## Search among crystals that contain scandium for a target mean nearest-neighbour distance

We search 13 crystals that contain scandium for a mean nearest-neighbour distance of 2.751 Å, within 0.030 Å. Each candidate is calculated in turn with PBEsol in VASP.

For each candidate, the mean atomic mass is known in advance. The values are:

| candidate | structure | mean atomic mass (u) |
|---|---|---|
| Y2Sc4InN7 | I4mm | 41 |
| Sr4Sc2TaNbO12 | I4/mmm | 45 |
| Cs2KScI6 | Fm-3m | 111 |
| Sc2AsTe | R-3m | 73 |
| ScRu2BiO6 | P4/mmm | 55 |
| YScGa2N4 | Pm | 41 |
| KScZr2O6 | P4/mmm | 36 |
| ScIn5N6 | P-4m2 | 59 |
| La2YScO6 | P2_1/c | 51 |
| Sc3InN4 | C2/m | 38 |
| ScInS2 | R-3m | 56 |
| ScAlN2 | Pca2_1 | 25 |
| ScAlGaInN4 | Pm | 39 |

For crystals that contain scandium, a higher mean atomic mass mostly goes with a larger mean nearest-neighbour distance. The choice of candidate follows this.

The search begins with Cs2KScI6. The calculated mean nearest-neighbour distance is 3.188 Å.

The value is above the target, so we pick a lower mean atomic mass. Sc2AsTe has 73 u and gives 2.747 Å.

This crystal matches the target. No further candidates are needed.